Here we look for a crystal with a maximum zone-centre phonon frequency without LO shift of 257.79 cm⁻¹, within 20.00 cm⁻¹, among 11 crystals of space group I4mm. One candidate at a time is calculated with PBE using CP2K. We already know the mean atomic mass of all candidates. It is listed below.

```
candidate  mean atomic mass (u)
AlNiCu                       50
MoSiGe                       66
HfMoSe5                      96
ScIrSi3                      64
ScBiTeO2                     83
WSiGe                        95
HfMoS5                       62
LuCo2SiGe                    79
CaTi2PbO6                    44
TaSbO5                       55
LaIrGe3                     110
```

Here a trend helps: among crystals of space group I4mm, a higher mean atomic mass mostly goes with a lower maximum zone-centre phonon frequency without LO shift, according to earlier results. This guides which candidate to try next.

First on the list is CaTi2PbO6, which gives a maximum zone-centre phonon frequency without LO shift of 802.78 cm⁻¹. That is too high, so next is a crystal with a higher mean atomic mass: HfMoSe5, at 96 u. It gives 300.79 cm⁻¹. The value lies above the target. A crystal with a higher mean atomic mass is therefore next: LaIrGe3, whose mean atomic mass is 110 u. It gives 246.32 cm⁻¹. Here we have found the crystal we wanted, after three runs.